### Screen of crystals that contain lanthanum by mean nearest-neighbour distance

Among 12 crystals that contain lanthanum, one with a mean nearest-neighbour distance within 0.03 Å of 2.64 Å is sought. Calculations with CHGNet 0.3.0 in the chgnet package are run for one candidate at a time. Already available for all candidates is the mean atomic mass, given in this table.

| candidate | structure | mean atomic mass (u) |
|---|---|---|
| La2AlBiO6 | P4/mmm | 60.98 |
| La2SO2 | P-3m1 | 68.38 |
| LaZnPO | P4/nmm | 62.82 |
| La2LuYO6 | P3m1 | 63.77 |
| La2TiNiO6 | P4/mmm | 48.04 |
| LaHg | CsCl type | 169.75 |
| La2ScFeO6 | R-3 | 47.46 |
| KLaZr2O6 | Pmma | 45.64 |
| La2TiFeO6 | P4/mmm | 47.75 |
| LaPt5 | P6/mmm | 185.72 |
| LaCo2B2 | I4/mmm | 55.68 |
| LaNbO4 | P-4m2 | 49.30 |

The choice of candidates follows a pattern seen in earlier results for crystals that contain lanthanum: a higher mean atomic mass mostly comes with a larger mean nearest-neighbour distance. The first candidate is La2AlBiO6, and its mean nearest-neighbour distance comes out as 2.14 Å. With the result too low, La2SO2 follows, having a higher mean atomic mass of 68.38 u. It gives 2.55 Å. That is too low, so a crystal with a higher mean atomic mass comes next: LaHg, with 169.75 u. It gives 3.40 Å. No crystal was found. The search rule, together with the values computed so far, places the wanted mean atomic mass between 68.38 u and 169.75 u. None of the candidates not yet computed lies in this window. For reference, the nearest result was that of La2SO2: 2.55 Å.